So here's the problem: for AlGa2AsP2 (P3m1), what pressure gives a maximum zone-centre phonon frequency without LO shift of 457.3 cm⁻¹, to within 2.0 cm⁻¹? We'll work it out with PBEsol calculations in VASP 6.6.1. The set of possible runs is limited to 0, 2, 4 and 6 GPa.

So first we try 0 GPa. That gives 433.1 cm⁻¹.

So the opening run was at the edge of the range, and it gave too low a value. There is no room to go further out, which means every remaining candidate is on one side. We take 4 GPa next and get 458.5 cm⁻¹.

Since this is within the tolerance of the target value, there is no need for another run.

If we interpolate between the runs, exactly 457.3 cm⁻¹ would come at about 3.81 GPa.